Biaxial strain in its plane as a control on the film height of SnSe2 (single layer)

Calculations with MACE-MPA-0 in MACE are used to determine the biaxial strain in its plane at which SnSe2 (single layer) has a film height of 3.14 Å, to within 0.01 Å. It should be kept in mind that the calculations were restricted to -1.5, 0, +1.5 and +3 %.

The search opens with a run at +3 %, which gives 3.11 Å. Starting from an end setting, the search obtained a value below the target, so only settings on the opposite side remain under consideration. Of these, 0 % is taken next and gives 3.18 Å. Fitting a straight line to the last two results gives an estimate of about +1.7 %. The nearest available choice is +1.5 %, where the calculation returns 3.14 Å. This meets the target of 3.14 Å within the tolerance, which concludes the search after three runs.

All runs mentioned in this section appear in the table below, listed chronologically.

| strain (%) | height (Å) |
|---|---|
| 3 | 3.11 |
| 0 | 3.18 |
| 1.5 | 3.14 |